The task is to pick out, from 9 crystals that contain boron, one with a band gap of 0.8 eV within 0.1 eV. The candidates are calculated singly with G0W0@PBE in VASP 6.6.1. For the geometry, we relied on structures relaxed earlier with PBEsol.

Here is the mean atomic mass of each candidate, which we already know:

```
candidate  structure  mean atomic mass (u)
NaAgB2H8        P3m1                    13
ScB3N4          P3m1                    17
GaBAs2           R3m                    58
ScBN2            R3m                    21
AlBN2            R3m                    16
Al2InB3N6       P31m                    24
Al3In2BN6         P1                    34
AlBAs2           R3m                    47
AlBP2            R3m                    25
```

Earlier results for crystals that contain boron show that those with a higher mean atomic mass mostly have a smaller band gap. We use this to guide the choice.

The search opens with AlBN2. Its band gap is 4.6 eV. The result is above the target, so the next pick has a higher mean atomic mass. That is AlBAs2, with 47 u, and it gives 1.0 eV. To bring the value down to the target, we chose a crystal with a higher mean atomic mass, namely GaBAs2 at 58 u. The result is 0.9 eV. This crystal meets the target of 0.8 eV, which completes the search.